At which share of Cl replaced by I does the density of NaCl (rock salt) come to 3.49 g/cm³, to within 0.05 g/cm³? Calculations with PBEsol in SIESTA 5.4.2 are used to answer this. Calculations are available only at the following settings: 0, 33.3, 66.7, 83.3 and 100 %.

At 66.7 %, the initial calculation yields 3.36 g/cm³. The value is too low, and one run alone does not indicate how the setting should change. A second calculation at 33.3 % yields 2.85 g/cm³. The direction of the last step was wrong. A run on the opposite side, at 100 %, gives 3.79 g/cm³. A straight line through the last two runs reaches the target at about 79 %. The nearest available setting is 83.3 %, which gives 3.60 g/cm³. The target of 3.49 g/cm³ is not reached within the tolerance at any available setting. It falls between the values obtained at 66.7 % and 83.3 %, which are neighbours in the list of settings. The setting 83.3 % gives the nearest value, 3.60 g/cm³, and linear interpolation suggests about 76 % for the target.